Using PBEsol in VASP 6.6.1, I calculate the maximum zone-centre phonon frequency without LO shift of 10 crystals of the Cu3Au type one by one until one comes to 286.83 cm⁻¹, within 6.00 cm⁻¹. From earlier calculations I already know the volume per atom of every candidate:

| candidate | volume per atom (Å³) |
|---|---|
| NbCo3 | 11.5 |
| CoAu3 | 15.6 |
| ScAl3 | 16.9 |
| GaNi3 | 11.0 |
| CdAg3 | 17.3 |
| ThPt3 | 18.3 |
| MgSn3 | 24.9 |
| ThSn3 | 25.8 |
| Pd3Pb | 16.5 |
| Nb3Si | 16.5 |

For crystals of the Cu3Au type, a larger volume per atom has mostly gone with a lower maximum zone-centre phonon frequency without LO shift in earlier results, and this guides my choice.

I start with ThPt3. The calculation gives 148.60 cm⁻¹.

This is too low, so I take a crystal with a smaller volume per atom next: GaNi3, whose volume per atom is 11.0 Å³. It gives 285.47 cm⁻¹.

It matches the target of 286.83 cm⁻¹ within the tolerance, so this is the crystal I was looking for.